Using PBEsol in Quantum ESPRESSO 7.5, we look for the biaxial strain in the (110) plane that brings the volume per atom of SrNbO3 (cubic perovskite) to 12.87 Å³, within 0.02 Å³. Any answer must be taken from the settings that can actually be run, which are -2.25, -1.5, -0.75 and 0 %.

A first calculation at 0 % yields 12.98 Å³. As stretching a crystal usually gives it more volume, and the result so far is too high, −0.75 % is tried next. It yields 12.88 Å³. This meets the target of 12.87 Å³ within the tolerance, so no further runs are needed.